Aim: find the strain along [110] under uniaxial stress at which the volume per atom of LaAlO3 (cubic perovskite) reaches 10.61 Å³, within 0.01 Å³. Calculations with LDA in Quantum ESPRESSO answer this. Calculations can be done at 0, +1, +2 and +3 % and at no other setting.

Start at +1 %. The run gives 10.55 Å³. Result so far: too low. From physics, stretching a crystal usually gives it more volume. The search therefore continues with +2 %, which gives 10.61 Å³. The result is close enough to the target. No further run is needed.